# Ti4Nb4Si5Ge3 (Pm): finding the strain along [100] under uniaxial stress that gives the wanted mean nearest-neighbour distance

The question here is which strain along [100] under uniaxial stress brings the mean nearest-neighbour distance of Ti4Nb4Si5Ge3 (Pm) to 2.5700 Å, within 0.0005 Å. I ran PBEsol in VASP to find it. The available runs cover -1.5, -0.75, 0, +0.75 and +1.5 % and nothing in between.

I start at +0.75 % and get 2.5743 Å.

At this point the value was too high, and it is known that stretching a crystal usually moves its atoms apart. Following that, I tried 0 %, which gave 2.5720 Å.

The linear estimate from the last two points is -0.65 %. I take -0.75 % as the nearest available setting. It gives 2.5697 Å.

That is close enough, so no further runs were needed.